We ask at which biaxial strain in the plane normal to [001] the volume per atom of BaZrO3 (cubic perovskite) reaches 14.62 Å³, within 0.03 Å³, and answer with PBEsol calculations in the unnamed code. We restrict the search to -3, -2.4, -1.8, -1.2 and 0 %, since these are the only settings at which a run is possible.

The first run, at -3 %, gives 13.98 Å³. The last value is too low, and stretching a crystal usually gives it more volume. So we step to -1.8 %, where the calculation returns 14.23 Å³. We fit a straight line to the last two runs and read off about +0.07 %. The run at 0 %, nearest to that, gives 14.61 Å³. We are now within the tolerance, so no further run is needed. The search takes three runs in total.